## SnSeS (P2_1/m): determination of the biaxial strain in the (100) plane that yields a target mean nearest-neighbour distance

For SnSeS (P2_1/m), the biaxial strain in the (100) plane is varied until the mean nearest-neighbour distance comes within 0.001 Å of 2.625 Å, with each setting calculated in Quantum ESPRESSO 7.5 at the PBE+D3(BJ) level. Only the settings -1.6, -0.8, 0, +0.8 and +1.6 % are available for runs.

Starting at 0 %, the first result is 2.632 Å. Because stretching a crystal usually moves its atoms apart and the current value is too high, -1.6 % is chosen for the next run. It yields 2.617 Å.

The last two runs are joined by a straight line, which meets the target at roughly -0.75 %. A run at -0.8 %, the nearest available setting, yields 2.625 Å. This is within the tolerance around the target of 2.625 Å, and the search is ended after three runs.